The aim is to find the biaxial strain in the (100) plane at which AlB3N4 (P-4m2) has a density of 3.47 g/cm³ to within 0.01 g/cm³. Each run is a PBE+D3(BJ) calculation in VASP 6.6.1. No settings other than -2.25, -1.5, -0.75 and 0 % can be run.

The search begins at -1.5 %, with a result of 3.57 g/cm³.

Because stretching a crystal usually lowers its density, a value that is too high points to 0 % as the next setting. That run gives 3.47 g/cm³.

With the result this close to 3.47 g/cm³, within the tolerance, no further runs are needed. The search took two runs.